# Looking for the right density of states near the Fermi level among films with (010) faces

The search is for one of 11 films with (010) faces with a density of states near the Fermi level of 0.870 states/eV per atom, give or take 0.030 states/eV per atom. Each candidate is calculated in turn with PBE in VASP.

We can start from earlier results, which give the following values of mean nearest-neighbour distance for the candidates.

\begin{tabular}{lrrr}
\hline
candidate & crystal structure & film & mean nearest-neighbour distance (Å) \\
\hline
MnReW2(010) & – & 9 Å, Mn at the surface & 2.64 \\
LaSi(010) & Pnma & 8.0 Å & 2.77 \\
TiVO4(010) & Cmmm & 9.9 Å & 1.89 \\
FeCo2Pt3(010) & C2/m & 7.6 Å & 2.56 \\
Hf4CN3(010) & C2/m & 6.5 Å & 2.15 \\
HfTi2TaSi4(010) & – & 10 Å, Ta at the surface & 2.50 \\
Zr3Ru2WSi3(010) & Amm2 & 5.9 Å & 2.57 \\
Ta2Se2O3(010) & – & 13 Å, Se at the surface & 2.12 \\
TiNiSi(010) & Pnma & 3.7 Å & 2.35 \\
Ce2Al2SiGe(010) & Imm2 & 4.2 Å & 2.65 \\
CoNiCuSn(010) & P2\_1/m & 8.6 Å & 2.52 \\
\hline
\end{tabular}

Past results for films with (010) faces point the way, since a larger mean nearest-neighbour distance in these crystals has mostly come with a higher density of states near the Fermi level. The first candidate is Ta2Se2O3(010), with a density of states near the Fermi level of 0.390 states/eV per atom. The result is below the target, so we turn to a crystal with a larger mean nearest-neighbour distance, namely TiNiSi(010) (2.35 Å), which gives 0.880 states/eV per atom. TiNiSi(010) meets the target with 0.880 states/eV per atom, after two runs.